This entry tracks the search for the isotropic strain that brings the energy above the undeformed crystal of SiO2 (P3_221) to 13 meV/atom, within 1 meV/atom, using PBE calculations in the unnamed code. Keep in mind that results exist only at -3, -2.25, -1.5 and -0.75 %.

The first run, at -0.75 %, gives 1 meV/atom. The value so far is too low. Since the energy rises as the crystal is deformed further, the next setting to try is -1.5 %, which gives 3 meV/atom. The last step went the right way but not far enough, so the next run goes further, to -2.25 %. It gives 7 meV/atom. The direction was right, the distance not yet. The next run, at -3 %, gives 12 meV/atom. That is within the tolerance, so the search stops here.